In this example we had 9 crystals of space group I-42d that contain tellurium and wanted to find one with a band gap of 1.6 eV, within 0.1 eV. We calculated the band gap with rSCAN in GPAW 26.7.0, one candidate at a time. Before these calculations, the crystal structures had been relaxed with r2SCAN. The table below lists the mean atomic mass of each candidate, which was already known before the search.

```
candidate  mean atomic mass (u)
AlAgTe2                   97.51
Hg2TeSe                  151.94
KGaTe2                    91.01
GaAgTe2                  108.20
GaAuTe2                  130.47
Cd2TeSe                  107.85
Be2TeSe                   56.15
Al2TeC                    48.39
Mg2TeSe                   63.80
```

Our choice was guided by earlier results for crystals of space group I-42d that contain tellurium. In those, a higher mean atomic mass had mostly come with a smaller band gap.

As the first candidate we took GaAgTe2. The result was 0.7 eV.

We were below the target. Following the rule of thumb, we tried KGaTe2, whose mean atomic mass of 91.01 u is lower. The result was 1.8 eV.

We drew a straight line through the last two results. It reached the target at a mean atomic mass of about 94.14 u, so we took AlAgTe2, the closest remaining candidate at 97.51 u. It gave 1.6 eV.

The value lay within the tolerance, so this crystal was the one, and the search was complete after three runs.